**Search among crystals of space group R3m for a target minimum direct gap**

A minimum direct gap of 0.805 eV, within 0.070 eV, is the target of this search among 13 crystals of space group R3m. For each candidate, the minimum direct gap is obtained from a separate PBE calculation in SIESTA.

The candidates are listed below together with their mean atomic mass, which is known beforehand.

```
candidate    mean atomic mass (u)
ZrHfNi2Sn2                    104
Al4SbAs3                       57
SiSnC2                         43
Cd5Se2S3                       82
Mg2Hg2SeS3                     78
Al5Ga2As5P2                    51
ZnCdTe2                       108
Mg2Cd3O5                       47
YSc3GaN5                       36
YSc2Al2N5                      30
Cd4HgSe4S                     100
Mg3AlGaO6                      24
Si4Ge                          37
```

In earlier results for crystals of space group R3m, the minimum direct gap is mostly smaller when the mean atomic mass is higher. The selection of candidates is based on this. The calculation of YSc3GaN5 is carried out first and gives 1.245 eV. A higher mean atomic mass is sought in the next candidate because the last result lies above the target. This leads to Al5Ga2As5P2, with 51 u, which gives 1.282 eV. The calculation of Al5Ga2As5P2 does not follow the rule of thumb, as the result moved away from the target. Other factors besides the mean atomic mass are thus involved, and the search continues. A higher mean atomic mass is sought in the next candidate because the last result lies above the target. This leads to Mg2Hg2SeS3, with 78 u, which gives 0.779 eV. The target is thereby met within the tolerance, and this crystal is taken as the one looked for.